### Finding the biaxial strain in the (100) plane that gives SnSeS (Cm) a chosen density

At which biaxial strain in the (100) plane does the density of SnSeS (Cm) come to 5.139 g/cm³, within 0.010 g/cm³? Calculations with PBE+D3(BJ) in VASP 6.6.1 answer this. Runs are available only at the following settings: -2.4, -1.2, 0, +1.2 and +2.4 %.

The first run, at -2.4 %, gives 5.406 g/cm³. Going to 0 % is the natural next step, because the value is too high and stretching a crystal usually lowers its density. The run at 0 % gives 5.267 g/cm³.

Drawing a straight line through the last two results puts the target near +2.2 %. The closest setting on offer is +2.4 %, and it gives 5.144 g/cm³. The result lies within the tolerance, and the search is finished.